The aim was to find the biaxial strain in the (100) plane at which the density of LaVO4 (I4_1/amd) reached 4.57 g/cm³, within 0.01 g/cm³. This was done with PBE calculations in GPAW. The calculations were restricted to the settings -1, 0, +1 and +2 %, and no other values were accessible.

The search began at 0 %, which gave 4.53 g/cm³.

The value so far was too low. Since stretching a crystal usually lowers its density, the next run used -1 %, which gave 4.59 g/cm³. For -1 % and 0 %, two neighbouring settings, the results enclosed the target of 4.57 g/cm³ without either coming within the tolerance. I therefore recorded -1 % as the closest, with 4.59 g/cm³. Along a straight line between the two results, the target was reached at about -0.7 %.